**A target band gap among crystals that contain aluminium**

Among 10 crystals that contain aluminium, we seek one with a band gap of 0.50 eV within 0.10 eV. The calculations use PBE as implemented in Quantum ESPRESSO, one candidate at a time. Structural relaxation preceded these calculations and used r2SCAN.

We list the candidates together with their known mean atomic masses.

```
candidate,mean atomic mass (u)
Al2BAs3 (P3m1),48.26
YAlO3 (cubic perovskite),32.78
TiAl2Ru (F-43m),50.73
AlB2PN2 (P3m1),17.93
AlMo (P3m1),61.47
Sc2AlIn3N6 (Amm2),45.45
Al2In4B2Sb3As5 (Amm2),79.67
Al3InO6 (Cm),29.18
YScAlN3 (Imm2),33.81
Zr4Al3C6 (P6_3/mmc),39.84
```

Among crystals that contain aluminium, those with a higher mean atomic mass mostly have a smaller band gap, according to earlier results. The search uses this trend.

The search begins with Al2In4B2Sb3As5. Its band gap is 0.00 eV. This falls short of the target. The next candidate has a lower mean atomic mass. We choose AlMo, with 61.47 u, which yields 0.00 eV. Since the value is below the target, we try TiAl2Ru, with a lower mean atomic mass of 50.73 u. This gives 0.47 eV. The target, 0.50 eV, is thus met by this crystal. In total the search took three runs.